Searching among crystals that contain nitrogen for a chosen effective electron mass

This search asks which of 11 crystals that contain nitrogen reaches an effective electron mass of 0.20 mₑ, with a tolerance of 0.02 mₑ. The calculations use rev-vdW-DF2 in CP2K 2026.2 and treat the candidates one by one. Earlier calculations have already provided the band gap for every candidate, as shown in the table below.

<table>
<tr><th>candidate</th><th>band gap (eV)</th></tr>
<tr><td>SrCaBrN (P2/m)</td><td>2.026</td></tr>
<tr><td>LiCSN (R3m)</td><td>4.208</td></tr>
<tr><td>InBN2 (R3m)</td><td>0.333</td></tr>
<tr><td>Sr2ZnN2 (I4/mmm)</td><td>0.711</td></tr>
<tr><td>ScAlN2 (R-3m)</td><td>0.772</td></tr>
<tr><td>YAl2Ga2InN6 (P1)</td><td>1.759</td></tr>
<tr><td>CaCd2C3N6 (C2/m)</td><td>2.494</td></tr>
<tr><td>SiGe5N8 (I-4)</td><td>1.923</td></tr>
<tr><td>YAl2InN4 (P-42m)</td><td>1.223</td></tr>
<tr><td>ZrSiGe4N8 (C2/m)</td><td>0.635</td></tr>
<tr><td>Si5GeN8 (I-4)</td><td>3.541</td></tr>
</table>

We can let earlier results guide the search. Among crystals that contain nitrogen, those with a larger band gap have mostly also shown a larger effective electron mass.

Our first choice is SiGe5N8. Its effective electron mass turns out to be 0.24 mₑ.

The result is too high. Following our rule, we turn to YAl2InN4, which has a smaller band gap of 1.223 eV, and obtain 0.21 mₑ.

With this result we have found the crystal we were after, and no further calculations are needed. In total, the search for 0.20 mₑ took two runs.